**NbW4MoC6 (P-6m2): mean nearest-neighbour distance against biaxial strain in the (0001) plane**

NbW4MoC6 (P-6m2): which biaxial strain in the (0001) plane gives a mean nearest-neighbour distance of 2.1685 Å, to within 0.0010 Å? Calculations with PBEsol in VASP 6.6.1 should answer this. Calculations are limited to the settings -3, -2, -1 and 0 %.

Starting at 0 % gives 2.1870 Å. As the value is too high and stretching a crystal usually moves its atoms apart, the search moves to -1 %. This gives 2.1775 Å. A straight line through the last two runs reaches the target at about -1.9 %. Nearest available setting is -2 %, which gives 2.1684 Å. That meets the target of 2.1685 Å within tolerance. No further runs needed.

Each of the runs above appears in the following table, in chronological order.

<table>
<tr><th>strain (%)</th><th>mean nearest-neighbour distance (Å)</th></tr>
<tr><td>0</td><td>2.1870</td></tr>
<tr><td>-1</td><td>2.1775</td></tr>
<tr><td>-2</td><td>2.1684</td></tr>
</table>